Screening crystals of space group Pm for a wanted band gap

Task: find which of 9 crystals of space group Pm has a band gap of 1.289 eV within 0.040 eV, calculating the band gap with LDA in SIESTA for one candidate at a time. The crystal structures were relaxed beforehand with rVV10.

Known mean atomic mass of each candidate:

```
candidate    mean atomic mass (u)
SnPb3Te2Se2                 144.2
WMoO6                        47.0
Hg3SnTe2Se2                 141.7
ZnGeSn2O4                    54.9
WMo3O12                      41.5
Sn4TeSeS2                    93.2
WMo3S12                      53.5
WMo3Se12                     88.7
Ge3SnTe2Se2                  93.7
```

Guide: for crystals of space group Pm, earlier results show a smaller band gap mostly where the mean atomic mass is higher.

Start with WMo3S12: 0.587 eV. Too low, hence WMo3O12, with mean atomic mass 41.5 u, which is lower. It gives 1.289 eV. This crystal is therefore the answer, found after two runs.